Search among crystals of three elements for a crystal with a set minimum direct gap

It is to be found which of 15 crystals of three elements reaches a minimum direct gap of 2.09 eV to within 0.10 eV. For this, r2SCAN calculations in GPAW are run on one candidate at a time. Prior to these calculations, all structures were relaxed with PBEsol. The following table gives the mean atomic mass, already known, for each candidate.

```
candidate         structure  mean atomic mass (u)
SiGe2Sn               I-42d                  73.0
AlBN2                    C2                  16.5
Cd2Pb3Te5              C2/m                 148.4
GaIn2P3               I-4m2                  65.4
Tl3SbTe3                R3m                 159.7
CsSnF3     cubic perovskite                  61.7
Cs2HgI4                P2_1                 139.1
Zn4Te3O                  Cm                  82.5
AlNO4                P3_221                  17.5
Ag2BrCl                Amm2                  82.8
InCuBr4                R-3m                  83.0
ScIn2N3                P3m1                  52.8
ZrSiO4                 Cmmm                  30.6
Al5InAs6               P3m1                  58.3
AlCuO2                 R-3m                  30.6
```

Among crystals of three elements, a higher mean atomic mass has mostly been found together with a smaller minimum direct gap in earlier results. The choice of the next candidate is guided by this. A first calculation was made for SiGe2Sn, giving 0.78 eV. To bring the result up, a candidate with a lower mean atomic mass is needed. The next calculation is for ZrSiO4, with a mean atomic mass of 30.6 u, and gives 2.03 eV. This crystal is therefore taken to be the one sought, and the search is concluded after two runs.